Which share of Si replaced by Ge gives SiO2 (P4_12_12) a band gap of 9.8 eV? A deviation of up to 0.2 eV is accepted. The band gap is calculated with GLLB-SC in GPAW 26.7.0. The geometries come from an earlier relaxation with PBEsol. Runs are possible only at 0, 25, 50, 75 and 100 %.

Start at 25 %. This gives 8.3 eV. The result lies below the target. Which way to move is not yet clear, so a second run follows at 0 %. It gives 9.8 eV. That is within the tolerance, so no further run is needed. Total: two runs.